### Screening films that contain tantalum for a target ionisation energy

The task is to find, among 13 films that contain tantalum, a crystal whose ionisation energy is 6.6 eV within 0.1 eV. Each candidate is calculated in turn with r2SCAN, using the unnamed plane-wave code. From earlier calculations, the band gap of each candidate is already known, as listed below.

| candidate | crystal structure | film | band gap (eV) |
|---|---|---|---|
| LaTaSi2O8(100) | I-4m2 | 10.3 Å | 3.413 |
| LaTaO4(100) | I-4m2 | 8.0 Å | 3.931 |
| TaBO4(100) | I4_1/amd | 9.3 Å | 3.435 |
| TaC(110) | zinc blende | 6.8 Å | 0.284 |
| TaVO5(010) | P2_1/m | 9.3 Å | 1.507 |
| TaInSe2S2(001) | P2_1/c | 9.5 Å | 0.431 |
| Li2TaSbO6(11-20) | R-3 | 7.8 Å | 2.782 |
| TaAlO4(010) | Pbcn | 5.6 Å | 5.054 |
| TaInO4(010) | P2/c | 11.6 Å | 3.721 |
| ScHfTaO6(100) | P4_2nm | 9.6 Å | 4.163 |
| TaGaO4(010) | P2/c | 11.2 Å | 3.712 |
| TaAgS3(110) | Cmcm | 13.0 Å | 0.259 |
| YTaO4(110) | C2/c | 9.5 Å | 4.425 |

Previous results for films that contain tantalum suggest that a larger band gap generally accompanies a higher ionisation energy. The choice of candidate is guided by this. For the first candidate, LaTaSi2O8(100), we obtain an ionisation energy of 7.2 eV. Too high, so a smaller band gap is wanted. We take Li2TaSbO6(11-20) (2.782 eV), which yields 7.5 eV. Contrary to the rule of thumb, Li2TaSbO6(11-20) takes us further from the target. Clearly the band gap does not settle the matter alone, and we continue. Since the value is too high, we choose TaVO5(010), with a smaller band gap of 1.507 eV, and obtain 6.7 eV. That matches the target of 6.6 eV, so this crystal is the one sought.